**Finding a crystal with a chosen band gap among crystals that contain indium**

This part records a search among 14 crystals that contain indium for a band gap of 0.31 eV, within 0.05 eV. Each candidate was calculated on its own with PBE+SOC in SIESTA. The structures used here had already been relaxed with PBEsol.

For all candidates the mean atomic mass was known beforehand, as listed here.

| candidate | structure | mean atomic mass (u) |
|---|---|---|
| Al2In2AsN5 | R3m | 42.9 |
| Al2GaIn2N5 | R3m | 42.3 |
| ScAl2In2N5 | R3m | 39.9 |
| GaInSbP | P3m1 | 84.3 |
| BaAl2In2 | Imm2 | 84.2 |
| Ga2InP3 | I-4m2 | 57.9 |
| Ga5InSb2AsP3 | Pm | 72.9 |
| Ga5InSb3P3 | Pm | 76.8 |
| GaInBi2 | P-4m2 | 150.6 |
| GaInAs2 | P-4m2 | 83.6 |
| Ga2In4As3P3 | Cm | 76.4 |
| GaInP2 | P-4m2 | 61.6 |
| Ga2InAsN2 | P3m1 | 59.5 |
| InCuO2 | R-3m | 52.6 |

In my earlier results for crystals that contain indium, those with a higher mean atomic mass mostly have a smaller band gap. I used this to guide the choice, but only within crystals that contain indium.

1. I started with GaInAs2, whose band gap came out as 0.00 eV.
2. The result was below the target, so the next run was Ga5InSb2AsP3, with its lower mean atomic mass of 72.9 u. It gave 0.33 eV.

With this result within the tolerance, the search is over after two runs, and this is the crystal I was after.